We determine the biaxial strain in the (001) plane for which the density of Ge2Bi2Te5 (Cm) equals 7.076 g/cm³ within 0.010 g/cm³, and we do so by running PBEsol calculations in the unnamed code. Our runs are limited to the settings -2.4, -1.6, -0.8 and 0 %.

The search starts at -1.6 %, where the result is 7.246 g/cm³. So far the result is too high. We know that stretching a crystal usually lowers its density. This points to -0.8 %, which yields 7.160 g/cm³. Drawing a straight line through the last two results, we place the target at about -0.02 %. At 0 %, the nearest setting we can use, the result is 7.074 g/cm³. This lies within the tolerance of the target, so the search ends after three runs.